The search looked for a formation energy of −1.1189 eV/atom, within 0.1000 eV/atom, among 11 crystals of space group C2. Each candidate was calculated in turn in MACE 0.3.16 at the MACE-MPA-0 level. The mean nearest-neighbour distance of each candidate, known from earlier calculations, was as follows.

```
candidate,mean nearest-neighbour distance (Å)
KInP2O7,1.713
Sr3Cu2PbO6,2.172
TiTa2Si4Ge2,2.584
Ge6Te3Se2S,2.686
TiTaSi2Ge2,2.615
GaB6As,1.819
Ti2Cr6CN3,1.936
La3Y3Ta2O14,2.134
SiGeO4,1.658
In5Sn,3.342
HfTi,2.958
```

For crystals of space group C2, earlier results indicated that the formation energy was mostly higher where the mean nearest-neighbour distance was larger. This rule guided the search. For the first candidate, TiTaSi2Ge2, the result was −0.3951 eV/atom. Too high. The search moved to a smaller mean nearest-neighbour distance and chose Sr3Cu2PbO6, at 2.172 Å, which gave −1.9071 eV/atom. Taking a linear estimate through the two latest results, the target corresponded to a mean nearest-neighbour distance of about 2.403 Å. TiTa2Si4Ge2 came nearest with 2.584 Å and gave −0.4129 eV/atom. After three runs, the search ended without a match. The results so far and the rule that guided the search placed the mean nearest-neighbour distance of the wanted crystal between 2.172 Å and 2.584 Å, but none of the untried candidates fell in that range. The closest result was that of TiTa2Si4Ge2, at −0.4129 eV/atom.